For LaGa3Pd2 (P6/mmm), the aim is a mean nearest-neighbour distance of 2.735 Å, within 0.002 Å, and the quantity to be varied is the biaxial strain in the (10-10) plane. The calculations were carried out at the PBEsol level in the unnamed plane-wave code. Calculations are, however, available only at -1.2, 0, +1.2 and +2.4 %, so the answer must be drawn from these settings alone.

Starting at 0 %, one obtains 2.720 Å.

+2.4 % is the setting taken next. The reasoning is straightforward: the value is at present too low, and stretching a crystal usually moves its atoms apart. At +2.4 % the calculation gives 2.734 Å.

This falls within the tolerance, and the search concludes after two runs.